Which of 9 films with (0001) faces has an ionisation energy of 3.0 eV, within 0.2 eV? The ionisation energy is calculated with SCAN in VASP, one candidate at a time. Before these calculations, the structures were relaxed with a different method, PBEsol. Previous calculations have established the band gap of all the candidates, which are summarised in the table below.

```json
[
  {"candidate": "SnO2(0001)", "crystal structure": "P3_221", "film": "6.3 Å", "band gap (eV)": 1.789},
  {"candidate": "Li3Bi(0001)", "crystal structure": "P6_3/mmc", "film": "12.7 Å", "band gap (eV)": 0.927},
  {"candidate": "ScAl3O6(0001)", "crystal structure": "–", "film": "9 Å, Sc at the surface", "band gap (eV)": 2.247},
  {"candidate": "MgSnO3(0001)", "crystal structure": "R-3", "film": "18.8 Å", "band gap (eV)": 3.467},
  {"candidate": "SiO2(0001)", "crystal structure": "P3_121", "film": "16.4 Å", "band gap (eV)": 4.340},
  {"candidate": "Al3InO6(0001)", "crystal structure": "–", "film": "9 Å, In at the surface", "band gap (eV)": 2.392},
  {"candidate": "CaMg2Bi2(0001)", "crystal structure": "P-3m1", "film": "22.8 Å", "band gap (eV)": 0.808},
  {"candidate": "AlCoO3(0001)", "crystal structure": "R-3", "film": "8.6 Å", "band gap (eV)": 2.482},
  {"candidate": "Ge3N4(0001)", "crystal structure": "P6_3/m", "film": "7.7 Å", "band gap (eV)": 1.092}
]
```

Earlier results for films with (0001) faces show that those with a larger band gap mostly also have a higher ionisation energy, and this guides the choice among the candidates. The first calculation, for MgSnO3(0001), yields 6.5 eV. Too high, then. Moving to a smaller band gap leads to SnO2(0001) (1.789 eV), for which the calculation returns 8.2 eV. Contrary to expectation, SnO2(0001) lies further from the target. The band gap alone does not decide the outcome, and the search goes on. With the value above the target, Li3Bi(0001) is chosen for its smaller band gap of 0.927 eV. Its result is 3.1 eV. That matches the target of 3.0 eV, so this crystal is the one being looked for.